**Looking among crystals that contain selenium for a set density**

Of 15 crystals that contain selenium, one is sought whose density is 7.0 g/cm³, within 0.3 g/cm³. Runs use BEEF-vdW in VASP, one candidate after another.

The mean atomic mass of each candidate is already known and is listed below.

| candidate | mean atomic mass (u) |
|---|---|
| Zr3Te5Se (R3) | 110.1 |
| Pt4Se3S (Pm-3m) | 131.2 |
| Se2C (CdI2 type) | 56.7 |
| Pt4SeS3 (Pm-3m) | 119.4 |
| ZnAg2SnSe3S (Cm) | 83.6 |
| Ga2CuAgTe2SeS (P1) | 84.6 |
| Mg2AlAgSe4 (I-42m) | 62.4 |
| ZnCu2GeTe2Se2 (P1) | 84.8 |
| ZnCu2SnSe3S (Cm) | 72.5 |
| InCuSeS (Pm) | 72.3 |
| InCuSe2 (P-4m2) | 84.1 |
| WMo2Te4Se2 (P3m1) | 116.0 |
| Zn2TeSe (I-42d) | 84.3 |
| Zn6Se5S (C2/m) | 68.3 |
| Al2CuPSe2 (I-4m2) | 51.1 |

Earlier results suggest a rule for crystals that contain selenium. Those with a higher mean atomic mass mostly show a higher density, and the next candidate is picked accordingly. The first candidate is InCuSeS, with a density of 5.0 g/cm³. That is too low, so next comes a crystal with a higher mean atomic mass: ZnCu2GeTe2Se2, at 84.8 u. It gives 5.4 g/cm³. Since the value is too low, Zr3Te5Se is chosen for its higher mean atomic mass of 110.1 u. Its result is 5.8 g/cm³. Below the target, so the search moves to a higher mean atomic mass. Pt4SeS3, with 119.4 u, gives 11.6 g/cm³. A straight line through the last two results puts the target at a mean atomic mass of about 112.0 u. Of those left, WMo2Te4Se2 comes nearest (116.0 u) and gives 7.4 g/cm³. The search has come to an end with no match for 7.0 g/cm³. Judging by the results and the rule behind the search, the mean atomic mass ought to be between 110.1 u and 116.0 u. None of the untried candidates sits in that band. Of those tried, WMo2Te4Se2 was nearest, with 7.4 g/cm³.